This section asks which biaxial strain in the (0001) plane gives Y2GaInO6 (P-6m2) a strain normal to the plane of 2.342 %, within 0.200 %, and answers it with PBEsol calculations in VASP. Calculations can be done at -2, -1, +1 and +2 % and at no other setting.

The first run, at +2 %, gives −2.279 %. It is known that a crystal that is stretched in a plane usually gets thinner across it. With the current value too low, the search continues at −1 %, which yields 1.136 %. A straight line through the two latest results crosses the target near −2.1 %. The closest available setting is −2 %, and it yields 2.266 %. With this value the target of 2.342 % is met, and no further run is needed.